The question is which strain along [010] under uniaxial stress gives HfSi2N4 (Pm) a minimum direct gap of 2.41 eV, within 0.01 eV. It was answered by calculations with LDA in GPAW 26.7.0. Bear in mind that we can only look at -3, -2, -1 and 0 %, since those are the settings for which runs can be done here.

At 0 %, the starting point, the result is 2.55 eV.

The first run sat at one end of the available settings and its value came out too high. That leaves only the settings on one side, so the next run uses -1 %, which gives 2.49 eV.

A straight-line estimate through the last two runs lands at about -2.3 %. Since -2 % is the nearest available setting, that was run next, giving 2.40 eV.

That is close enough to the target of 2.41 eV, and the search ends.

The runs described in this entry are summarised below, in the order in which they were run.

```json
[
  {"strain (%)": 0, "minimum direct gap (eV)": 2.55},
  {"strain (%)": -1, "minimum direct gap (eV)": 2.49},
  {"strain (%)": -2, "minimum direct gap (eV)": 2.40}
]
```